This section searches for the strain along [001] under uniaxial stress that gives BeBrCl (Ima2) a transverse strain of -0.25 %, within 0.06 %, using r2SCAN+D3(BJ) in VASP 6.6.1. In this workflow the setting can take the values -2, -1, +1 and +2 % and nothing in between.

The search begins with a run at +2 %, which gives -0.54 %. The current value is too low. Since a crystal that is stretched in one direction usually shrinks across it, the next setting has to lie on the side that corrects this, which is +1 %. It gives -0.28 %. The result is within the tolerance, which ends the search.